Among 15 crystals of four elements, is there one whose volume per atom comes to 27.87 Å³, within 0.70 Å³? The volume per atom of each candidate is worked out in turn, using PET-MAD-S 1.6 in UPET 0.3.1.

Each candidate comes with a known mean atomic mass, listed here:

| candidate | mean atomic mass (u) |
|---|---|
| Be2Cd2HgSe5 (P3m1) | 83.8 |
| LuZrAu3Pt (Cm) | 175.4 |
| Ca4BiPO (I4mm) | 59.5 |
| ScAl2InN4 (P1) | 33.7 |
| Al2Ga2As3N (R3m) | 54.0 |
| GaSbAsP (Pm) | 74.3 |
| HfTiVN3 (P3m1) | 53.2 |
| Al3GaSb3As (Cm) | 73.9 |
| AlGa3B2N6 (Cm) | 28.5 |
| MgZn3Sb2S (P4/mmm) | 70.9 |
| TiCo3Ru3Mo (P4mm) | 78.0 |
| HfTiBC (Pmc2_1) | 62.3 |
| Ba2TiSi2O8 (P4bm) | 39.0 |
| Mg2Cd2HgSe5 (P3m1) | 86.9 |
| Cs2LiAlI6 (P4/mmm) | 106.1 |

Earlier results for crystals of four elements show that those with a higher mean atomic mass mostly have a larger volume per atom as well, which helps to guide the choice.

1. For Al2Ga2As3N, the first crystal calculated, the volume per atom is 19.87 Å³.
2. The last result is too low. Going to a higher mean atomic mass means Mg2Cd2HgSe5, with 86.9 u, and its result is 28.06 Å³.

This crystal is the one the search set out to find.